### Tuning the in-plane stress of Mg2PN3 (Cmc2_1) by biaxial strain in the (100) plane

The biaxial strain in the (100) plane required for Mg2PN3 (Cmc2_1) to have an in-plane stress of 6.3 GPa, within a tolerance of 0.6 GPa, is found through a series of MACE-MPA-0 calculations in MACE. Calculations are available only at the settings -2.4, -1.2, +1.2 and +2.4 %.

Starting at −1.2 %, the calculation returns −3.2 GPa. Physical reasoning fixes the next step. The present value is too low, and more stretching needs more tensile stress, so the search continues with +2.4 %, giving 6.5 GPa.

This value lies within the tolerance of the target, so the search stops here. The runs, interpolated, indicate that 6.3 GPa is met exactly at about +2.33 %.